# Selection of a crystal with a given estimated Vickers hardness from crystals of space group R3m

An estimated Vickers hardness of 6.79 GPa, to within 0.50 GPa, is sought among 11 crystals of space group R3m. One candidate at a time is calculated with PBEsol in VASP.

The table below lists the candidates together with their formation energy, as obtained in earlier calculations.

```
candidate    formation energy (eV/atom)
Al5SbAs4                        −0.3446
Ga2PN                           −0.2431
In5As3P2                        −0.1911
AlGa4P5                         −0.4380
In2SbAs                         −0.1132
Al2GaIn2Sb5                     −0.0777
GaBN2                           −0.6012
GaAlN2                          −1.0553
In5As2P3                        −0.1928
AlGa3SbAs3                      −0.2577
AlIn4Sb5                        −0.0719
```

Among crystals of space group R3m, those with a higher formation energy have mostly been found to have a lower estimated Vickers hardness. The choice is guided accordingly. A first calculation is made for In5As3P2, giving 4.30 GPa. As the value lies below the target, Al5SbAs4 is selected, having a lower formation energy of −0.3446 eV/atom. It gives 5.52 GPa. A straight line through the last two results puts the target at a formation energy of about −0.5044 eV/atom. Of the candidates left, AlGa4P5 comes nearest, at −0.4380 eV/atom. It gives 7.80 GPa. On the basis of the results obtained and the rule by which the search was guided, the wanted crystal is expected to have a formation energy between −0.4380 eV/atom and −0.3446 eV/atom. No untried candidate falls within this range, and the search is therefore closed without a match. The closest result, 7.80 GPa, was obtained for AlGa4P5.